Among 13 crystals of space group I-4, the aim is to find one whose band gap equals 5.59 eV to within 0.10 eV. Candidates are calculated one after another with PBE in VASP 6.6.1. For all candidates, the mean atomic mass is already available, as listed below.

```
candidate   mean atomic mass (u)
BaCoSnTe4                    118
BaCoSnSe4                     90
BaCoSnS4                      63
Mg2ZnHgTe4                   103
Li2AlGaTe4                    78
SiO2                          20
Hf2VAlO8                      47
LuV2BiO8                      51
WMoPb2O8                      69
CaLa4ZnSe8                    92
Al5AsN4                       27
K2ZnSiSe4                     61
CdCu2GeTe4                   103
```

Within crystals of space group I-4, earlier results link a higher mean atomic mass to a smaller value of band gap in most cases. The candidates are chosen accordingly.

The first candidate is BaCoSnTe4, with a band gap of 0.00 eV.

To raise the value, the next candidate is SiO2, with a lower mean atomic mass of 20 u. Its result is 5.64 eV.

This crystal fulfils the condition, which concludes the search.